**On the elastic constant C44 of crystals of three elements and the choice of a crystal with a set value**

To find which of 9 crystals of three elements reaches an elastic constant C44 of 139.9 GPa to within 4.0 GPa, candidates were calculated in turn using GAM as implemented in VASP 6.6.1.

The table below lists the candidates together with their mean nearest-neighbour distance, taken from earlier calculations.

| candidate | mean nearest-neighbour distance (Å) |
|---|---|
| Al2NiRh (Heusler) | 2.5610 |
| SrB2C2 (I4/mcm) | 1.8204 |
| SrCa2Te3 (P-3m1) | 3.2878 |
| NiPt2Sn (P4/mmm) | 2.8005 |
| SrCa2Se3 (P-3m1) | 3.0595 |
| SrCa2S3 (P-3m1) | 2.9132 |
| Al2NiAg (Heusler) | 2.6503 |
| Al2CoNi (Heusler) | 2.4892 |
| NbAl3Ni2 (P4/mmm) | 2.5510 |

In earlier results for crystals of three elements, the elastic constant C44 mostly falls as the mean nearest-neighbour distance rises, and this relation guided which candidate came next.

The search begins with NiPt2Sn, which gives 112.0 GPa.

The value being too low, the search turns to Al2NiRh, which has a smaller mean nearest-neighbour distance (2.5610 Å). Its calculated value is 125.7 GPa.

As the value is below the target, Al2CoNi is chosen next for its smaller mean nearest-neighbour distance of 2.4892 Å, and it gives 146.4 GPa.

As the value is above the target, NbAl3Ni2 is chosen next for its larger mean nearest-neighbour distance of 2.5510 Å, and it gives 138.3 GPa.

This crystal is therefore the one that was sought, and the search ended there.